Screening films that contain phosphorus for a target ionisation energy

Which of 14 films that contain phosphorus has an ionisation energy of 5.32 eV, within 0.03 eV? The ionisation energy is calculated for one candidate at a time with PBEsol in SIESTA.

For each candidate, the band gap is already known from earlier calculations:

| candidate | crystal structure | film | band gap (eV) |
|---|---|---|---|
| AlGa2P3(100) | I-4m2 | 3.9 Å | 1.99 |
| RbBa2PCl2(11-20) | P-6m2 | 4.5 Å | 1.33 |
| InBAsP(100) | Pmn2_1 | 7.4 Å | 1.13 |
| GaAlP2(010) | Pmc2_1 | 13.3 Å | 1.56 |
| Ga4InP5(11-20) | R3m | 5.9 Å | 0.38 |
| Li3PS4(100) | I-42m | 13.9 Å | 2.13 |
| Al4SbAs2P(11-20) | R3m | 4.1 Å | 1.86 |
| AlGaSbP(11-20) | P3m1 | 4.1 Å | 1.57 |
| Zn2PI(11-20) | P3m1 | 8.1 Å | 2.11 |
| ZnSiAsP(11-20) | – | 8 Å, As at the surface | 0.28 |
| Ga2PN(11-20) | P3m1 | 7.0 Å | 1.12 |
| AlPS4(100) | I-4 | 5.5 Å | 2.78 |
| B4PN3(010) | Cm | 5.2 Å | 1.34 |
| AlGa2AsP2(100) | I-4m2 | 5.9 Å | 0.20 |

In earlier results for films that contain phosphorus, band gap and ionisation energy have mostly risen together, a larger band gap going with a higher ionisation energy. This helps decide which candidate to try.

The first candidate is AlGa2P3(100), with an ionisation energy of 5.66 eV. The result is above the target. The next candidate, AlGaSbP(11-20), has a smaller band gap of 1.57 eV and gives 5.34 eV. With this result the target is met, and the search among the crystals is complete.